Search among crystals that contain hafnium by maximum zone-centre phonon frequency without LO shift

A maximum zone-centre phonon frequency without LO shift of 363.90 cm⁻¹, within 30.00 cm⁻¹, is the target for a search among 10 crystals that contain hafnium. Each candidate is calculated in turn with PET-OMat-S+D3(BJ) in UPET 0.3.1. The volume per atom of each candidate is known from earlier calculations and is listed below.

```
candidate              volume per atom (Å³)
Hf3Si3N8 (P-6)                       13.397
ZrHfSe4 (I-4m2)                      25.240
Hf3SeS5 (P3m1)                       21.965
ZrHfSe4 (C2/m)                       24.321
Hf2CN4 (P-3m1)                       12.187
ZrHf2S6 (C2/m)                       21.604
HfSnCl8 (P2)                         27.550
HfO2 (P4_2/nmc)                      11.027
HfNiSn (half-Heusler)                18.396
Hf2Se3S (Cm)                         23.688
```

For crystals that contain hafnium, earlier results indicate that the maximum zone-centre phonon frequency without LO shift is mostly lower where the volume per atom is larger. Candidates are chosen accordingly.

The maximum zone-centre phonon frequency without LO shift of Hf3SeS5, taken first, comes out as 332.49 cm⁻¹. A smaller volume per atom is sought because the last value is too low. The candidate ZrHf2S6 (21.604 Å³) is taken and gives 336.20 cm⁻¹. This result is close enough to 363.90 cm⁻¹, and the crystal is taken as the one sought. In total, two runs were made.